The aim is to find which of 11 films that contain cobalt has a density of states near the Fermi level of 0.465 states/eV per atom, within 0.030 states/eV per atom. The density of states near the Fermi level is calculated for one candidate at a time with r2SCAN in the unnamed code.

Earlier calculations give the following values of mean nearest-neighbour distance for the candidates.

```
candidate        crystal structure                     film  mean nearest-neighbour distance (Å)
Al4CoIr2(0001)                R-3m                    6.6 Å                                 2.47
HfCo4Ge6(001)                I-42m                    8.5 Å                                 2.34
ZrHfCo4Si4(010)               C2/m                    3.7 Å                                 2.30
ScCo2Sn3(101)                    –   8 Å, Sc at the surface                                 2.56
Co2PdSi6(10-10)              P-3m1                   13.1 Å                                 2.28
TiCoMo(010)                   Ima2                    5.8 Å                                 2.41
CoNi3Si4(001)                    –  11 Å, Co at the surface                                 2.25
CoNi2Si6(100)               I4/mmm                    3.8 Å                                 2.25
Co3Ir2(0001)                     –  10 Å, Ir at the surface                                 2.45
CoPtSi2(010)                Pmc2_1                   17.7 Å                                 2.28
TiCo2Hg(110)               Heusler                    6.4 Å                                 2.45
```

Earlier results for films that contain cobalt show that a larger mean nearest-neighbour distance mostly goes with a higher density of states near the Fermi level. This tendency guided the choice of candidates.

The search begins with TiCo2Hg(110), which gives 0.826 states/eV per atom. The result lies above the target, so HfCo4Ge6(001), whose mean nearest-neighbour distance is smaller at 2.34 Å, is calculated next. It yields 0.499 states/eV per atom. A straight line through the last two results puts the target at a mean nearest-neighbour distance of about 2.33 Å. Of the remaining candidates, ZrHfCo4Si4(010) comes nearest, with 2.30 Å, and gives 0.763 states/eV per atom. The result for ZrHfCo4Si4(010) moved away from the target, contrary to the rule of thumb, so the mean nearest-neighbour distance does not alone determine the outcome. The search continues. Since the result is too high, CoNi2Si6(100) is chosen next for its smaller mean nearest-neighbour distance of 2.25 Å. Its calculated value is 0.453 states/eV per atom. Its value lies within the tolerance, and it is thus the crystal sought.